This entry searches 14 films with (110) faces for one with an electron affinity of 1.398 eV, within 0.200 eV. Candidates are calculated one by one with r2SCAN in VASP 6.6.1. Before these calculations, all structures had been relaxed with LDA.

From earlier calculations, the candidates have the following values of band gap.

| candidate | crystal structure | film | band gap (eV) |
|---|---|---|---|
| MgZnO2(110) | P4/mmm | 12.6 Å | 2.01 |
| Sc2InN3(110) | I4/mmm | 6.7 Å | 1.75 |
| CsAg2Cl3(110) | – | 8 Å, Ag at the surface | 1.20 |
| LiSi2N3(110) | Cmc2_1 | 13.7 Å | 4.21 |
| SiO2(110) | C222_1 | 4.3 Å | 6.40 |
| TiO2(110) | P4_2/mnm | 6.4 Å | 2.84 |
| ZrSnS4(110) | Imma | 5.1 Å | 1.29 |
| SrO(110) | rock salt | 5.4 Å | 1.49 |
| CsCl(110) | – | 8 Å, Cs at the surface | 5.23 |
| In5Sb3P2(110) | – | 11 Å, P at the surface | 0.61 |
| SiC(110) | zinc blende | 9.2 Å, H-capped | 2.40 |
| CdO(110) | zinc blende | 10.6 Å | 0.63 |
| CsTl2Cl3(110) | – | 8 Å, Tl at the surface | 2.80 |
| B5As2P3(110) | – | 8 Å, As at the surface | 0.65 |

For films with (110) faces, earlier results indicate that the electron affinity is mostly smaller where the band gap is larger. The search uses this to decide which candidate to try.

The search starts with CsTl2Cl3(110). The result is 3.532 eV.

Above the target. A larger band gap is needed, so CsCl(110) comes next, with 5.23 eV. Its result is 0.455 eV.

A linear estimate from the last two results gives a band gap of about 4.49 eV. The nearest candidate left is LiSi2N3(110) (4.21 eV). Result: 1.564 eV.

This is the crystal searched for. The search ends.